Goal: find the biaxial strain in the (001) plane at which ZrHfTa2Si4 (Pmm2) has a density of states near the Fermi level of 0.437 states/eV per atom, within 0.004 states/eV per atom. We use PBEsol calculations in GPAW. The structures used here come from an earlier relaxation with r2SCAN. Values are available at -2, -1, 0, +1 and +2 %. Other settings have no entries.

At +1 %, the first run gives 0.449 states/eV per atom. This is above the target, and the direction is not yet known. The next run is at 0 % and gives 0.460 states/eV per atom.

A straight line through the last two runs reaches the target at about +2.1 %. The nearest available setting is +2 %. It gives 0.439 states/eV per atom. This is close enough to 0.437 states/eV per atom. The search is complete.